Finding the biaxial strain in the (10-10) plane at which ScRu2 (P6_3/mmc) reached a chosen density

Using PBEsol in VASP, we searched for the biaxial strain in the (10-10) plane at which the density of ScRu2 (P6_3/mmc) came to 8.584 g/cm³, within 0.008 g/cm³. We were able to run the calculations at 0, +0.75, +1.5 and +2.25 % and at no other settings.

The first run, at 0 %, gave 8.632 g/cm³.

At this point the value was too high. From physics, stretching a crystal usually lowers its density. Following this, +1.5 % was run next and gave 8.525 g/cm³.

From a straight line through the two most recent runs, the target lay at about +0.67 %. The next run was made at +0.75 %, the nearest available setting, and gave 8.579 g/cm³.

This result was close enough to the target of 8.584 g/cm³, and the search was stopped after three runs.

All the runs described above are listed in the table below, in the order in which they were carried out.

```
strain (%)  density (g/cm³)
0                     8.632
1.5                   8.525
0.75                  8.579
```